Finding the biaxial strain in the (001) plane that gives In2BiSbTe6 (R3m) a set volume per atom

PBE+D3(BJ) calculations in VASP 6.6.1 are used to find the biaxial strain in the (001) plane at which In2BiSbTe6 (R3m) has a volume per atom of 30.962 Å³, to within 0.040 Å³. Calculations can be done at -2, -1, 0, +1 and +2 % only.

Run 1 at 0 % yields 31.431 Å³.

The value so far is too high. Since stretching a crystal usually gives it more volume, the next setting is -1 %, which gives 31.212 Å³.

Drawing a straight line through the last two results gives about -2.1 %. -2 % is the nearest setting and yields 30.955 Å³.

That lies close enough to the target of 30.962 Å³, and the search stops here after three runs.